At what strain along [100] under uniaxial stress does the density of LaIn6 (P4/nbm) come to 7.300 g/cm³, within 0.010 g/cm³? To answer this, we carried out PBEsol calculations with VASP 6.6.1. Only the settings -1.5, 0, +1.5 and +3 % are accessible in these calculations.

The first run, at 0 %, gives 7.433 g/cm³. At this point the value is too high. It is known that stretching a crystal usually lowers its density. Following this, we chose +1.5 %, which gives 7.363 g/cm³. A straight line through the last two runs reaches the target at about +2.9 %. The nearest available setting is +3 %, which gives 7.302 g/cm³. This value is close enough to the target of 7.300 g/cm³, and no further runs are needed.